Target: a volume per atom of 12.698 Å³, within 0.500 Å³. Candidates: 11 crystals that contain oxygen. Method: SevenNet-l3i5 in SevenNet 0.13.0, one calculation per candidate.

The table below gives the known mean atomic mass of each candidate.

| candidate | mean atomic mass (u) |
|---|---|
| Rb8NbGaO8 (C2/m) | 54 |
| ZnGeO3 (C2/c) | 37 |
| Mg3Zn2O5 (R-3m) | 28 |
| Sc2CdO4 (I-4) | 38 |
| ZrSiO4 (P2_1) | 31 |
| CaPtB2O6 (R-3) | 35 |
| TaBO4 (I4_1/amd) | 43 |
| Sr6SiGeO2 (Imm2) | 66 |
| MgNb2Pb3O9 (P-3m1) | 65 |
| HfTi3O8 (Immm) | 38 |
| BaRu2PbO6 (I-42m) | 64 |

Among crystals that contain oxygen, a higher mean atomic mass has mostly gone with a larger volume per atom in earlier results. That is used here to pick candidates. We start with Rb8NbGaO8. Its volume per atom comes out at 23.323 Å³. Above target. Next is Mg3Zn2O5, chosen for its lower mean atomic mass (28 u), and it gives 9.865 Å³. Since the value falls short, we turn to ZnGeO3, with a higher mean atomic mass of 37 u. The result is 12.546 Å³. That matches 12.698 Å³ closely enough, so this crystal is the one.